# Which thickness of a film with (11-20) faces gives the wanted ionisation energy for GaAlAs2 (P3m1)

I want the thickness of a film with (11-20) faces at which the ionisation energy of GaAlAs2 (P3m1) reaches 5.52 eV, within 0.02 eV. I calculate it with PBE+D3 in SIESTA 5.4.2. Before computing the values, I relaxed the structures with PBEsol. My choice is limited to 4, 6, 8 and 10 Å.

I start at 10 Å. It gives 5.20 eV. Since the first run sat at an extreme setting and gave too low a value, only one direction is left to search. The next run used 6 Å. It gave 5.30 eV. The last step went the right way, only not far enough. At 4 Å the result is 5.51 eV. That meets the target of 5.52 eV, and I end the search.